From a set of 12 crystals of four elements, a crystal with a formation energy of −2.60 eV/atom (tolerance 0.10 eV/atom) is sought. The calculations are carried out with PBE in VASP 6.6.1, for one candidate at a time.

The following table lists the mean nearest-neighbour distance of the candidates, taken from previous calculations.

| candidate | structure | mean nearest-neighbour distance (Å) |
|---|---|---|
| LuScTa2O8 | I-4 | 1.958 |
| LiMgVO4 | Cmcm | 1.809 |
| Hf2SiPbO8 | P2 | 1.928 |
| HfTiSnN3 | P3m1 | 2.205 |
| CdHgC2O6 | R-3 | 1.515 |
| ZrTiNbN3 | Imm2 | 2.179 |
| ZrTi2VC4 | Pmmm | 2.153 |
| In3AuAs3P | Amm2 | 2.562 |
| Al2In3BAs6 | Cm | 2.403 |
| TaWMoP3 | Cm | 2.469 |
| Ti2NiRuSi2 | P2_1/m | 2.441 |
| Ti2Mo2CN | Imm2 | 2.038 |

In earlier results for crystals of four elements, those with a larger mean nearest-neighbour distance have, for the most part, a higher formation energy. The selection of candidates takes this into account.

1. Calculated first, Ti2Mo2CN gives a formation energy of −0.63 eV/atom.
2. That is too high, so the next candidate has a smaller mean nearest-neighbour distance: LiMgVO4, at 1.809 Å. It gives −2.55 eV/atom.

With this result inside the tolerance, the crystal sought has been found after two runs.